Here the strain along [0001] under uniaxial stress is varied until the volume per atom of ZnSnO3 (R-3) comes to 11.15 Å³, allowing 0.01 Å³ either way. Each run is a rigid-ion Morse calculation in LAMMPS 22 Jul 2025. Runs can be set up at -1, -0.5, 0, +0.5 and +1 %, but not at any setting other than these.

The first run, at 0 %, gives 11.22 Å³. So far the result is too high, and because stretching a crystal usually gives it more volume, the search moves to −1 %. That run gives 11.15 Å³. This result is close enough to 11.15 Å³, and the search ends after two runs.